Goal: find the biaxial strain in the (001) plane at which GaHO2 (Pmn2_1) has a density of 5.51 g/cm³, give or take 0.01 g/cm³. Method: PBEsol in the unnamed code. The runs are limited to the following settings: -1, 0, +1 and +2 %.

First run at +1 %: 5.37 g/cm³. The value so far is too low. Since stretching a crystal usually lowers its density, the next run goes to 0 %, which gives 5.44 g/cm³.

The last two runs, joined by a straight line, hit the target at roughly −1.0 %. −1 % is the nearest setting I can use, and it gives 5.51 g/cm³. Close enough to the target of 5.51 g/cm³. Done after three runs.